We ask at which pressure the mean nearest-neighbour distance of AlCuO2 (R-3m) reaches 1.8335 Å, within 0.0009 Å, and answer this with LDA calculations in Quantum ESPRESSO 7.5. Runs are available at 0, 2, 4, 6 and 8 GPa and at no other settings.

Our first calculation was done at 0 GPa. It yields 1.8482 Å. The value so far is too high. Since pressure usually brings the atoms closer together, the next run moved to 4 GPa, which gave 1.8386 Å. A straight line through the last two runs reaches the target at about 6.1 GPa. The nearest available setting is 6 GPa, which gives 1.8340 Å. That result lies within the tolerance, and no further runs were needed. The search took three runs in total.